We searched for the biaxial strain in the (0001) plane at which WMoS4 (P-6m2) had a density of 6.647 g/cm³, allowing a deviation of 0.030 g/cm³. All runs used PBE+D3(BJ) in VASP 6.6.1. We restricted ourselves to -2.4, -1.2, 0, +1.2 and +2.4 %, because no calculations could be carried out at any other setting.

We began with a run at 0 %, which gave 6.512 g/cm³. At this point the value was too low. We knew that stretching a crystal usually lowers its density, so we chose -2.4 % as the next setting, on the side that this pointed to. It gave 6.781 g/cm³. A linear estimate from the last two runs put the target near -1.2 %. We used -1.2 %, the closest setting we could take, and obtained 6.644 g/cm³. This met the target of 6.647 g/cm³ within the tolerance, so we stopped.